The aim is to identify the biaxial strain in the (001) plane for which the density of CrRh3 (Cu3Au type) equals 11.696 g/cm³ to within 0.030 g/cm³. This is addressed by calculations with GPAW at the LDA level. Runs are possible at -2, -1, 0, +1 and +2 % only, and no other settings were considered.

The first calculation, at +1 %, gives 11.566 g/cm³. The last value was found to be too low. This points to the side of 0 %, because stretching a crystal usually lowers its density, and a value of 11.698 g/cm³ was obtained with that setting.

This result meets the target within the tolerance. The search was accordingly concluded, two runs having been made in all. Interpolating between the results, a value of exactly 11.696 g/cm³ corresponds to a setting of approximately +0.02 %.